The target is a band gap of 4.41 eV for Ba3SrTa2O9 (P6_3/mmc), with a tolerance of 0.01 eV. The setting varied is the biaxial strain in the (10-10) plane. Each run uses r2SCAN in VASP 6.6.1. Only the settings -2.4, -1.6, -0.8 and 0 % were available for the runs.

At 0 %, the calculation yields 4.44 eV.

Since the first setting lies at one end of the range, a result that is too high leaves only one side open. The search moves to -0.8 %. This run gives 4.40 eV.

This is close enough to the target value of 4.41 eV. The search therefore ends.